The question is which biaxial strain in the (001) plane gives TaNb3VN5 (Cm) a mean nearest-neighbour distance of 2.11 Å, within a tolerance of 0.01 Å. Each step is a calculation with r2SCAN, carried out in VASP 6.6.1. Runs are available at -3.6, -2.4, -1.2 and 0 % and at no other settings.

At 0 %, the opening run comes out at 2.16 Å.

It is known that stretching a crystal usually moves its atoms apart. Since the value found so far is too high, the search shifts accordingly to −2.4 %, where the result is 2.14 Å.

The direction was right and the distance too short. Going on to −3.6 % gives 2.11 Å.

This is within the tolerance of the target value, so no further runs are needed.